# Search among crystals of space group R-3m for a target Debye temperature

Task: find which of 10 crystals of space group R-3m has a Debye temperature of 558.3 K, within 10.0 K. The Debye temperature is calculated for one candidate at a time with SevenNet-0 in SevenNet 0.13.0.

The candidates and their volumes per atom, as obtained in earlier calculations, are listed here.

```json
[
  {"candidate": "MnFeCo3Ni3", "volume per atom (Å³)": 11.100},
  {"candidate": "Zr4HfP3C2", "volume per atom (Å³)": 16.212},
  {"candidate": "Hf4WC5", "volume per atom (Å³)": 12.069},
  {"candidate": "Al3GaH12", "volume per atom (Å³)": 11.796},
  {"candidate": "RbKSn2O3", "volume per atom (Å³)": 23.386},
  {"candidate": "Zr3NbO8", "volume per atom (Å³)": 11.199},
  {"candidate": "NaBiO2", "volume per atom (Å³)": 15.575},
  {"candidate": "InFe2Co4Ge", "volume per atom (Å³)": 12.475},
  {"candidate": "SrPbF4", "volume per atom (Å³)": 17.334},
  {"candidate": "ZnCdO2", "volume per atom (Å³)": 11.903}
]
```

Earlier results for crystals of space group R-3m show that those with a larger volume per atom mostly have a lower Debye temperature. This guides the choice of candidates.

Run 1: Al3GaH12, 545.0 K. This is too low, so a crystal with a smaller volume per atom is next: Zr3NbO8, with 11.199 Å³. It gives 565.1 K. The search ends here with this crystal. Total: two runs.